To find which of 10 crystals that contain manganese has a band gap on the k-point mesh of 1.38 eV within 0.09 eV, candidates are calculated one at a time with PBE+U in VASP 6.6.1. Gaps under 0.1 eV are given as zero.

The following values of formation energy come from earlier calculations on the candidates.

```
candidate    structure  formation energy (eV/atom)
HfMn2CrO6         Pmm2                      −2.380
K5MnF9          Pmc2_1                      −2.912
Ca3MnSi2O8        C2/c                      −3.229
EuHf3Mn4Ge4         Pm                      −0.359
Na2TaMn3O8      P6_3mc                      −2.275
MnPO4             Pnma                      −2.450
CsMn3MoO9        P-6c2                      −1.768
MnCo3Ag3O8        R-3m                      −1.102
BaMn3Sn4O12       Im-3                      −2.165
NaLi2MnF6       P2_1/c                      −3.009
```

The choice is guided by a trend seen in earlier results for crystals that contain manganese: those with a higher formation energy mostly show a smaller band gap on the k-point mesh.

Starting with CsMn3MoO9, the band gap on the k-point mesh comes out at 0.00 eV.

To bring the value up, a crystal with a lower formation energy is chosen: K5MnF9, at −2.912 eV/atom. It gives 1.41 eV.

With this result the target is met, and the search among the crystals is complete.